In this exercise, we look for the strain along [1-100] under uniaxial stress at which WMoTe2Se2 (P3m1) has a volume per atom of 22.45 Å³, to within 0.02 Å³. The calculations use MACE-MPA-0+D3(BJ) in MACE 0.3.16. You can only run the calculation at the following settings: -2.4, -1.6, -0.8 and 0 %.

The calculation at 0 % comes out at 22.51 Å³.

So far the value is too high. Since stretching a crystal usually gives it more volume, the next run uses -0.8 %, which gives 22.40 Å³.

None of the available settings works. The results for the neighbouring settings -0.8 % and 0 % lie on either side of 22.45 Å³, each outside the tolerance. The best we can offer is -0.8 %, at 22.40 Å³. A straight line between the two results gives about -0.44 % for the target.